## Locating a wanted formation energy among crystals that contain germanium

Calculations with SevenNet-l3i5 in SevenNet are used to search 10 crystals that contain germanium for one whose formation energy comes to -1.812 eV/atom, allowing a deviation of 0.070 eV/atom, with one candidate calculated at a time.

The table below gives the volume per atom of the candidates, taken from earlier calculations.

| candidate | structure | volume per atom (Å³) |
|---|---|---|
| SiGeSn2O8 | Pmmm | 10.7 |
| GeSnTe2 | P4/mmm | 30.2 |
| Si3GeSn2P8 | Pm | 24.7 |
| NiPd2RuGe2 | P-6m2 | 14.0 |
| SiGe7 | Pmm2 | 23.3 |
| Pt4SiGe3 | Pm | 16.6 |
| Mg2GeO4 | I-42d | 12.5 |
| CoGe | C2/m | 13.4 |
| NaAlGe | P4/nmm | 21.6 |
| Ru2SiGe | P2_1 | 14.1 |

The choice of candidates is guided by earlier results for crystals that contain germanium, in which the formation energy is mostly higher where the volume per atom is larger. The search begins with Pt4SiGe3, whose formation energy comes out as -0.541 eV/atom. Because the value exceeds the target, SiGeSn2O8 is tried next, since its volume per atom of 10.7 Å³ is smaller. It returns -1.771 eV/atom. This crystal thus meets the target of -1.812 eV/atom, which concludes the search.